The task: find one of 15 crystals of space group I-4m2 that contain oxygen whose density is 5.58 g/cm³, within 0.09 g/cm³. We calculate candidates one by one with PBEsol in VASP 6.6.1. The table gives the known mean atomic mass of each candidate.

| candidate | mean atomic mass (u) |
|---|---|
| ZrSi2GeO8 | 29.0 |
| LiLaV2O7 | 32.7 |
| LaNdAg2O4 | 70.4 |
| NbSi2BiO8 | 40.5 |
| SnSbO4 | 50.7 |
| Si2GeSnO8 | 31.3 |
| YTaO4 | 55.6 |
| SnAsO4 | 42.9 |
| LuNbSiGeO8 | 41.4 |
| SnBiO4 | 65.3 |
| NbCrO4 | 34.8 |
| ZrHfSi2O8 | 37.8 |
| MgCu4O5 | 35.8 |
| HfTiSi2O8 | 34.2 |
| TiGeO4 | 30.7 |

The choice follows a trend from earlier results for crystals of space group I-4m2 that contain oxygen: a higher mean atomic mass mostly comes with a higher density.

1. We start with YTaO4. The result is 6.33 g/cm³.
2. Above the target. Next comes SnAsO4, with a lower mean atomic mass of 42.9 u. It gives 5.50 g/cm³.

This crystal meets the target. No further calculation is needed.